To find which of 10 films that contain indium has an ionisation energy of 5.538 eV within 0.030 eV, I calculated the candidates one by one using GPAW at the r2SCAN level. The table below lists the band gap of each candidate, taken from earlier calculations.

```json
[
  {"candidate": "Ga2InSbAs2(100)", "crystal structure": "Imm2", "film": "4.2 Å", "band gap (eV)": 1.6},
  {"candidate": "Al2InSb2As(010)", "crystal structure": "Cm", "film": "6.6 Å", "band gap (eV)": 0.5},
  {"candidate": "InP(11-20)", "crystal structure": "wurtzite", "film": "4.2 Å", "band gap (eV)": 2.3},
  {"candidate": "In3SbAsP(010)", "crystal structure": "Imm2", "film": "8.9 Å", "band gap (eV)": 0.9},
  {"candidate": "RbInTe2(101)", "crystal structure": "I4/mcm", "film": "11.3 Å", "band gap (eV)": 1.7},
  {"candidate": "AlIn2As2P(010)", "crystal structure": "Imm2", "film": "6.2 Å", "band gap (eV)": 0.8},
  {"candidate": "AlInSbP(11-20)", "crystal structure": "R3m", "film": "4.3 Å", "band gap (eV)": 2.0},
  {"candidate": "In3AsPN(11-20)", "crystal structure": "P3m1", "film": "6.0 Å", "band gap (eV)": 0.7},
  {"candidate": "AlIn2Sb3(100)", "crystal structure": "I-4m2", "film": "6.8 Å", "band gap (eV)": 0.3},
  {"candidate": "AlIn2P3(010)", "crystal structure": "Cc", "film": "10.5 Å", "band gap (eV)": 1.9}
]
```

Among films that contain indium, a larger band gap has mostly gone with a higher ionisation energy in earlier results. This guided the choice of candidates.

A first calculation for In3SbAsP(010) gave 4.910 eV.

This is too low, so I turned to a crystal with a larger band gap: InP(11-20), whose band gap is 2.3 eV. It gave 5.796 eV.

A straight line through the last two results put the target at a band gap of about 1.9 eV. Of the remaining candidates, AlIn2P3(010) came nearest (1.9 eV) and gave 5.543 eV.

That places the crystal within the tolerance, and the search among the candidates ended there.